We look for the shear strain between [001] and [110] that gives GaP (zinc blende) a mean nearest-neighbour distance of 2.367 Å, within 0.001 Å, using WC calculations in GPAW 26.7.0. The available runs cover 0, +1.5, +3 and +4.5 % and nothing in between.

A first run at +3 % returns 2.361 Å. This falls short of the target, but with only one result the direction is unclear. A second run at +4.5 % gives 2.354 Å.

Drawing a straight line through the last two points puts the target near +1.7 %. The closest setting we can use is +1.5 %, and it yields 2.367 Å. With the target reached within the tolerance, no further runs are needed. In total the search took three runs.